For Mo4TeSeS6 (Pm), we want a lattice parameter a of 5.553 Å (within 0.005 Å) and ask which pressure gives it. Calculations with SevenNet-l3i5+D3(BJ) in SevenNet were used to find out. Only the settings 0, 2, 4 and 8 GPa were possible for the runs.

The first run, at 2 GPa, gives 5.520 Å. Since pressure usually shortens the lattice parameters and our value was too low, it made sense to try 0 GPa next. That run gave 5.550 Å. That is within the tolerance, so the search stops here.